Which of these 10 crystals with the rock-salt structure has a band gap of 4.31 eV, within 0.20 eV? The band gap is calculated with PBE+D4 in VASP, one candidate at a time. From earlier calculations, the candidates have the following values of volume per atom.

| candidate | volume per atom (Å³) |
|---|---|
| KBr | 36.0 |
| SnO | 16.3 |
| CdO | 13.3 |
| SnTe | 31.3 |
| BiTe | 32.8 |
| NaI | 32.9 |
| RbCl | 36.2 |
| CaS | 22.7 |
| TiC | 10.0 |
| PbTe | 33.7 |

For crystals with the rock-salt structure, earlier results point to a simple pattern: the volume per atom and the band gap tend to rise together. A larger volume per atom mostly means a larger band gap, and the choice follows from that.

The search starts with PbTe, which gives 0.73 eV. Since the result is below the target, a crystal with a larger volume per atom comes next. RbCl, at 36.2 Å³, gives 4.95 eV. From a straight line through the last two points, the target corresponds to a volume per atom of roughly 35.8 Å³. Among the remaining crystals, KBr with 36.0 Å³ comes closest. It gives 4.45 eV. So this is the crystal in question, and the search stops after three runs.